## The pressure at which Mg2Si (antifluorite) reaches a target lattice parameter a

At which pressure does the lattice parameter a of Mg2Si (antifluorite) come to 6.366 Å? We accept results within 0.006 Å. The calculations use PET-OMat-S in UPET 0.3.1. Only the following settings are possible for the runs: 0, 1, 2 and 3 GPa.

We begin with a run at 3 GPa. It gives 6.249 Å. The result was too low, so the setting had to change. From physics, pressure usually shortens the lattice parameters. This points to 2 GPa, which gave 6.283 Å.

Fitting a straight line to the last two runs, we expect the target at about -0.4 GPa. We run at 0 GPa, as close as we can get. The result is 6.367 Å. This result is within the tolerance. The search took three runs in total.